## Elastic constant C12 across crystals that contain barium: progress toward a match

We have been working through 11 crystals that contain barium to find one with an elastic constant C12 of 16.9 GPa, within 2.0 GPa, by calculating the elastic constant C12 of each candidate in turn with MACE-MPA-0+D3(BJ) in MACE 0.3.16. As a starting point, the mean nearest-neighbour distance of each candidate, obtained in earlier calculations, is given in the table below.

```
candidate      structure  mean nearest-neighbour distance (Å)
Ba2TaGaN4           P4mm                               2.1527
BaTaSbO6           F-43m                               2.0908
Ba2CaTi3O9         P-3m1                               2.1385
Ba2LaSbO6          Fm-3m                               2.2539
BaSe           rock salt                               3.3002
Ba6Na2BiAsO12        R-3                               2.2255
BaSrPt2O6          P-6m2                               2.2003
Ba3Lu2O6          I4/mmm                               2.2710
Ba2YTaO6          P4/mmm                               2.2272
BaTi2PbO6          Fm-3m                               2.1542
Ba2InSbO6         P4/mmm                               2.2010
```

The selection was guided by the trend seen earlier for crystals that contain barium, in which a larger mean nearest-neighbour distance mostly comes with a lower elastic constant C12. The search opened with BaSrPt2O6, which gave 59.0 GPa. That was higher than wanted, so the search continued with Ba3Lu2O6, which has a larger mean nearest-neighbour distance at 2.2710 Å. Its result was 110.0 GPa. With Ba3Lu2O6, the result moved away from the target instead of toward it, a reminder that the mean nearest-neighbour distance does not decide everything. The search continued. Since the value lay above the target, the next candidate was BaSe, which has a larger mean nearest-neighbour distance of 3.3002 Å, and its calculation returned 17.3 GPa. That matches the target of 16.9 GPa, and the search was complete.